For TlBr (rock salt), the question is at which strain along [001] under uniaxial stress the minimum direct gap reaches 2.57 eV, within 0.01 eV. Calculations with HSE06@PBE in GPAW answer it one run at a time. The atomic positions and cell shapes come from an earlier relaxation with PBEsol, a different method from the one used for the values themselves. The calculations can only be carried out at a fixed set of settings, namely -1.2, 0, +1.2 and +2.4 %.

At 0 %, the starting point, the result is 2.50 eV.
That is too low, and a single run does not show which way to move, so a second run is made at −1.2 %. It gives 2.46 eV.
If the result changed in a straight line, the target would lie at about +2.1 %. The run at +2.4 %, the nearest available setting, gives 2.57 eV.
This is close enough to the target of 2.57 eV, so the search stops after three runs.